Finding a match in minimum direct gap among crystals of three elements

The question is which of 14 crystals of three elements has a minimum direct gap of 4.41 eV, within 0.20 eV. I calculated the minimum direct gap with GLLB-SC in GPAW 26.7.0, one candidate at a time. The structures themselves come from an earlier relaxation with PBE, not with the method used here. The table lists the mean atomic mass of each candidate, which was known beforehand:

```
candidate         structure  mean atomic mass (u)
TlPt2S3               P-3m1                115.12
Mg2ZnO3               P-6m2                 27.00
SiGeO4               P2_1/c                 27.45
NaTaO3                 Cmcm                 50.39
Ga3As2P              P6_3mc                 65.00
Li6Hf2O7               C2/c                 34.04
CaPdBr6                 R-3                 78.24
CsPbBr3    cubic perovskite                115.96
CaCd2As2              P-3m1                 82.95
LiNbO3                 C2/m                 29.57
MgZn2O3                P3m1                 33.84
ZnCdSe2               P-4m2                 83.93
Ge2SnN4              P2_1/m                 45.71
KIO4                 I4_1/a                 38.33
```

What helps here is that, in earlier results for crystals of three elements, a higher mean atomic mass has mostly come with a smaller minimum direct gap. So the mean atomic mass can guide which one to check. MgZn2O3 comes first, at 3.07 eV. That's too low, so next is a crystal with a lower mean atomic mass: Mg2ZnO3, at 27.00 u. It gives 4.41 eV. This crystal fits 4.41 eV, which means the search is over after two runs.